We searched 9 crystals of space group I-4 for one with a band gap of 1.267 eV, within 0.090 eV, calculating the band gap of each candidate in turn with revTPSS in VASP 6.6.1.

Before the search began, we collected the mean nearest-neighbour distance of each candidate from earlier calculations, as shown in the table.

| candidate | mean nearest-neighbour distance (Å) |
|---|---|
| AlGa4As5 | 2.4564 |
| LiAgB2Te4 | 2.4006 |
| ZrHfTi2O8 | 1.9165 |
| NiCu2PbS4 | 2.2741 |
| LiAgB2O4 | 1.6817 |
| AlGaIn2P4 | 2.4184 |
| ZrHfSi2O8 | 1.7429 |
| LiAgB2S4 | 2.0777 |
| LiAgB2Se4 | 2.2081 |

For crystals of space group I-4, earlier results had shown that the mean nearest-neighbour distance and the band gap mostly moved in opposite directions, with a larger mean nearest-neighbour distance giving a smaller band gap. We relied on this when choosing.

We started with ZrHfSi2O8, which gave 4.405 eV.

Because the last result was too high, AlGa4As5, with a larger mean nearest-neighbour distance of 2.4564 Å, was calculated next and gave 0.962 eV.

A straight line through the last two results put the target at a mean nearest-neighbour distance of about 2.3932 Å. Of the candidates left, LiAgB2Te4 came nearest, at 2.4006 Å, and it gave 1.321 eV.

That result matched 1.267 eV within the tolerance, so the search stopped after three runs.